# The lattice parameter a of LiC6 (P6/mmm) and the share of C replaced by B that delivers it

Calculations with PBE+D3(BJ), run in CP2K, are used to find the share of C replaced by B that brings the lattice parameter a of LiC6 (P6/mmm) to 4.320 Å, allowing 0.002 Å either way. The calculations can only be run at a fixed set of settings, however: 0, 2.78, 5.56 and 8.33 %.

The opening run is made at 5.56 % and returns 4.349 Å.

So far the value is too high, and with a single run there is no telling which direction helps. At 8.33 %, the second run gives 4.364 Å.

A straight line through the last two runs reaches the target at about 0.2 %. The nearest available setting is 0 %, which gives 4.319 Å.

Close enough to the target of 4.320 Å, that result ends the search.

Below, the runs are listed one by one, in the same order as they were performed.

| share replaced (%) | a (Å) |
|---|---|
| 5.56 | 4.349 |
| 8.33 | 4.364 |
| 0 | 4.319 |